## Finding the share of Ca replaced by Pb that gives CaS (rock salt) a chosen transverse speed of sound

At which share of Ca replaced by Pb does the transverse speed of sound of CaS (rock salt) come to 2.064 km/s, within 0.100 km/s? We answer this with PET-OMAD-S calculations in UPET 0.3.1. The search is limited to the settings 0, 25, 50, 75 and 100 %.

First run: at 50 %, the value is 2.421 km/s. This is too high. One run does not show which way to go. A second run at 0 % gives 3.873 km/s. The value moved away from the target. So we switch sides and run at 100 %. The result is 1.808 km/s.

Between 50 % and 100 %, the value passes the target. So we run at 75 %. This gives 2.069 km/s. The result is close enough to 2.064 km/s. No further run is needed. An interpolation between the runs puts exactly 2.064 km/s at about 75.5 %.

Each run described above appears once in the next table. The rows follow the order of the calculations.

| share replaced (%) | transverse speed of sound (km/s) |
|---|---|
| 50 | 2.421 |
| 0 | 3.873 |
| 100 | 1.808 |
| 75 | 2.069 |